# Finding the pressure that gives LaAs (rock salt) its desired volume per atom

The aim here is to find the pressure at which LaAs (rock salt) attains a volume per atom of 27.10 Å³, to within 0.07 Å³. The answer comes from calculations with PBEsol, run in VASP 6.6.1. Calculations are available only at the following settings: 0, 1, 2, 3 and 4 GPa.

Starting at 0 GPa gives a value of 28.52 Å³.

It is well established that pressure lowers the volume per atom. As the current result was too high, the setting 2 GPa was the sensible next choice, and it returned 27.77 Å³.

A straight line through the last two runs reaches the target at about 3.8 GPa. The nearest available setting is 4 GPa, which gives 27.11 Å³.

The value is acceptably close to 27.10 Å³, and no further runs are required.